Which of 15 crystals that contain zinc has a density of 7.638 g/cm³, within 0.100 g/cm³? To answer this, the density is calculated for one candidate at a time with Stillinger-Weber in LAMMPS.

Known values of mean atomic mass for the candidates are as follows.

<table>
<tr><th>candidate</th><th>mean atomic mass (u)</th></tr>
<tr><td>ZnCd3Se4 (P2_1)</td><td>90</td></tr>
<tr><td>Zn4CdTeS4 (R3m)</td><td>63</td></tr>
<tr><td>ZnHg5SeS5 (P2)</td><td>109</td></tr>
<tr><td>Zn3Cd2Te5 (R3m)</td><td>106</td></tr>
<tr><td>Zn3Hg3TeSe2S3 (P31m)</td><td>98</td></tr>
<tr><td>ZnCd2Se2S (Cm)</td><td>80</td></tr>
<tr><td>Zn4HgTe5 (Imm2)</td><td>110</td></tr>
<tr><td>Zn6TeSe5 (R3)</td><td>76</td></tr>
<tr><td>Zn4Cd2Te3S3 (Cm)</td><td>80</td></tr>
<tr><td>Zn2Cd3Te2S3 (Cm)</td><td>82</td></tr>
<tr><td>ZnCdSeS (Pmc2_1)</td><td>72</td></tr>
<tr><td>ZnCd3SeS3 (Amm2)</td><td>72</td></tr>
<tr><td>ZnHg3Te4 (Cm)</td><td>147</td></tr>
<tr><td>ZnHgSeS (R3m)</td><td>94</td></tr>
<tr><td>ZnCdHg2Te4 (Pmm2)</td><td>136</td></tr>
</table>

Previous work on crystals that contain zinc shows that a higher mean atomic mass usually goes with a higher density. Within crystals that contain zinc, this serves as a guide when choosing which candidate to calculate.

The first calculation, for ZnCd3Se4, yields 5.654 g/cm³. The result is below the target, which points to a crystal with a higher mean atomic mass. ZnHg3Te4, whose mean atomic mass is 147 u, gives 7.570 g/cm³. This crystal matches the target within the tolerance and is the one sought.